This entry seeks a crystal with a maximum gap near the Fermi level of 0.81 eV, within 0.07 eV, among 12 point defects in crystals that contain aluminium. Each candidate is calculated in turn with PBEsol, using GPAW. The change in volume per atom of each candidate is known from earlier calculations and is listed below.

| candidate | crystal structure | defect | change in volume (%) |
|---|---|---|---|
| AlGa4As5 | I-4 | Be-doped, cell of 40 atoms | -1.527 |
| GaAlAs2 | Cm | 25% Se, −0.8% biaxial strain in the (100) plane | 2.336 |
| Al5InN6 | Cm | Pb-doped, cell of 24 atoms | 5.223 |
| Al3As2P | P3m1 | Te-doped, +1.2% biaxial strain in the (0001) plane, cell of 24 atoms | 0.987 |
| Al5Ga2As7 | C2 | Zn-doped, cell of 28 atoms | -0.327 |
| MgAl2O4 | R3m | 25% Ge | 5.696 |
| AlBN2 | Pmc2_1 | Si-doped, cell of 32 atoms | 2.765 |
| Al2SbAs | P-4m2 | P-doped, cell of 32 atoms | -0.708 |
| Al3SbAs2 | P3m1 | Si-doped, cell of 24 atoms | -2.280 |
| Al2AsP | R3m | Bi-doped, cell of 52 atoms | 1.233 |
| AlP | zinc blende | Mg-doped, cell of 32 atoms | 1.003 |
| AlIn5As3P3 | P3m1 | Mg-doped, cell of 36 atoms | -0.330 |

For point defects in crystals that contain aluminium, earlier calculations indicate that the maximum gap near the Fermi level is mostly larger where the change in volume per atom is larger. The selection of candidates follows this trend.

1. For Mg-doped AlIn5As3P3, the first candidate, the maximum gap near the Fermi level comes out at 0.45 eV.
2. The value lies below the target, so Te-doped Al3As2P, whose change in volume per atom of 0.987 % is larger, is calculated next, giving 0.85 eV.

Te-doped Al3As2P meets the target with 0.85 eV, after two runs.